For LiCl (rock salt), the aim was to find the share of Li replaced by Na at which the lattice parameter a came to 5.6106 Å, to within 0.0300 Å. This was done by calculations with PBEsol, using VASP 6.6.1. No settings other than 0, 25, 50, 75 and 100 % could be used for the runs.

Starting at 75 %, the calculation gave 5.4962 Å. The value was too low. Since one run alone did not indicate the direction, a second one followed at 100 %, giving 5.6040 Å. Since the value was within the tolerance, the search concluded, having required two runs in all.